Target: an effective electron mass of 0.28 mₑ, within 0.02 mₑ. Candidates: 8 crystals that contain aluminium. Each is calculated in turn with PBEsol in VASP 6.6.1.

Input data: the band gap of each candidate, from earlier calculations.

| candidate | band gap (eV) |
|---|---|
| ScAl3N4 (C2/m) | 2.13 |
| Al3AuAs2Se2 (P-4m2) | 0.45 |
| Al2InBiP2 (Cm) | 0.42 |
| ScAlBi2O6 (P-6m2) | 1.15 |
| Zn3Al2O6 (R3m) | 1.62 |
| La3ScAl2O9 (Cmmm) | 3.06 |
| Al5As4P (R3m) | 1.27 |
| Al3InAs4 (R3m) | 0.92 |

The choice of candidates relies on earlier results for crystals that contain aluminium. There, the effective electron mass mostly rises with the band gap. Those with a larger band gap mostly have a larger effective electron mass. The first calculation is for ScAl3N4. The result is 0.73 mₑ. Since the value is too high, Al3AuAs2Se2 follows. Its band gap of 0.45 eV is smaller. The calculation gives 0.08 mₑ. The last two results define a straight line. It reaches the target near a band gap of 0.97 eV. Al3InAs4 is the nearest candidate left, at 0.92 eV. It gives 0.08 mₑ. The value lies below the target. So the next candidate should have a larger band gap. Zn3Al2O6 is chosen, at 1.62 eV. Its result is 0.28 mₑ. The tolerance is met. This crystal is the result of the search.